To identify a crystal with a mean nearest-neighbour distance of 2.2262 Å (tolerance 0.0300 Å) among 15 crystals that contain hafnium, r2SCAN-L calculations were run in VASP 6.6.1 for one candidate at a time. The table below lists the mean atomic mass, known in advance for each candidate.

| candidate | structure | mean atomic mass (u) |
|---|---|---|
| HfTi2SiC4 | P3m1 | 43.79 |
| HfTaCN | R3m | 96.36 |
| Hf2AlN | P6_3/mmc | 99.49 |
| Hf3Pt | Pm-3n | 182.64 |
| HfTaC2 | R-3m | 95.87 |
| HfZn2SnO6 | R3 | 52.40 |
| HfMoN2 | P312 | 75.61 |
| HfW2N | Cmmm | 140.04 |
| HfVCo2 | P4/mmm | 86.82 |
| Hf2SiGeO8 | I-4m2 | 48.81 |
| ZrHf2N2 | R3m | 95.24 |
| Hf2C | CdI2 type | 123.00 |
| Hf3TaC4 | Pm-3m | 95.56 |
| CaHfF6 | Fm-3m | 41.57 |
| Hf3VCo4 | Im-3m | 102.77 |

Among crystals that contain hafnium, earlier results showed that the mean nearest-neighbour distance was mostly larger where the mean atomic mass was higher, and candidates were chosen accordingly. The search began with Hf2C, which gave 2.2755 Å. The value was above the target. A crystal with a lower mean atomic mass, Hf3VCo4 at 102.77 u, was calculated next and yielded 2.6902 Å. The result of Hf3VCo4 did not follow the expected trend and moved away from the target. This indicated that the mean atomic mass did not account for everything, and the search proceeded. As the last result was too high, the search moved to a lower mean atomic mass and took CaHfF6 (41.57 u), giving 2.0261 Å. Fitting a straight line to the last two points gave a mean atomic mass of roughly 60.01 u for the target. The candidate nearest to this, HfZn2SnO6 (52.40 u), gave 2.0388 Å. Since the value fell short of the target, the next candidate had a higher mean atomic mass. This was HfMoN2 (75.61 u), which gave 2.2334 Å. The search was concluded with HfMoN2, which yielded 2.2334 Å after five runs.